We seek, among 16 crystals of space group I-4m2, one whose band gap is 1.28 eV within 0.10 eV, calculating the band gap of one candidate at a time with HSE06 in the unnamed plane-wave code. All structures were first relaxed with PBE. The table gives the known mean atomic mass of each candidate.

| candidate | mean atomic mass (u) |
|---|---|
| Si9Ge | 32.54 |
| MnS | 43.50 |
| NbRuO4 | 43.00 |
| GaIn4P5 | 68.39 |
| ZrTiO4 | 33.85 |
| Ga2PbTe4 | 122.44 |
| GdErV2O8 | 46.20 |
| Si4SnC5 | 29.11 |
| InGeBiSe4 | 101.76 |
| TaFeO4 | 50.13 |
| Ga2In3P5 | 63.88 |
| GaIn4Sb3As2 | 104.41 |
| TiSnO4 | 38.43 |
| GaIn4Bi3As2 | 130.58 |
| GeAs2Te2S2 | 77.40 |
| GaIn4As5 | 90.36 |

The choice is guided by earlier results for crystals of space group I-4m2, in which those with a higher mean atomic mass mostly have a smaller band gap.

First, GaIn4As5. Result: 0.21 eV. The result falls short of the target. Next: GaIn4P5, whose mean atomic mass is lower (68.39 u). Result: 1.35 eV. GaIn4P5 meets the target with 1.35 eV, after two runs.